Our goal is a mean nearest-neighbour distance of 2.147 Å, within 0.020 Å, and the candidates are 14 crystals of space group P3m1. Each is calculated separately with PBEsol using VASP.

Each candidate's mean atomic mass, known beforehand, appears in the table that follows.

| candidate | mean atomic mass (u) |
|---|---|
| Ga3P2N | 47.5 |
| Ni2Cu3Au4Sn3 | 121.0 |
| BaTiSe3 | 84.4 |
| ZnSiAs2 | 60.8 |
| YBiO3 | 69.2 |
| Ge3Pb2C3 | 83.5 |
| Al2GaNi2 | 48.2 |
| Cd2AsBr | 94.9 |
| VMoC2 | 42.7 |
| Ta3Nb5C8 | 69.0 |
| Zn2Hg2Te2SeS | 112.3 |
| In5AgAu6 | 155.3 |
| LaCeO3 | 65.4 |
| Si3CO8 | 18.7 |

In earlier results for crystals of space group P3m1, a higher mean atomic mass has mostly been accompanied by a larger mean nearest-neighbour distance. We use this trend to decide which of the candidates to examine.

The search begins with In5AgAu6, which yields 2.866 Å. Since the value lies above the target, we turn to a crystal with a lower mean atomic mass, namely BaTiSe3 with 84.4 u, and obtain 2.694 Å. That result is too high, so a crystal with a lower mean atomic mass comes next: Si3CO8, whose mean atomic mass is 18.7 u. It gives 1.502 Å. A straight line through the last two results puts the target at a mean atomic mass of about 54.3 u. Of the candidates left, Al2GaNi2 comes nearest, at 48.2 u, and it gives 2.413 Å. If the last two results are joined by a straight line, the target falls at a mean atomic mass of about 39.6 u. The nearest candidate still available is VMoC2, at 42.7 u, with a result of 2.125 Å. Since the value lies below the target, we turn to a crystal with a higher mean atomic mass, namely Ga3P2N with 47.5 u, and obtain 2.153 Å. This is within the tolerance around the target of 2.147 Å, so the crystal sought has been found.